Here the goal is a c-axis lattice thermal conductivity at 300 K of 20.66 W/(m K) for AlF3 (R-3c), within 0.80 W/(m K), and the setting to vary is pressure. All runs use PBEsol in GPAW. Runs were only possible at 0, 2.5, 5 and 10 GPa, so the answer is limited to those points.

I began at 10 GPa and got 35.58 W/(m K).

With the first run at the end of the range already too high, the search could only move one way. Running 2.5 GPa gave 26.10 W/(m K).

From a linear estimate through the last two runs, the target should be near −1.8 GPa. The closest available setting, 0 GPa, gives 20.18 W/(m K).

Close enough: the result is within tolerance, and three runs were needed in total.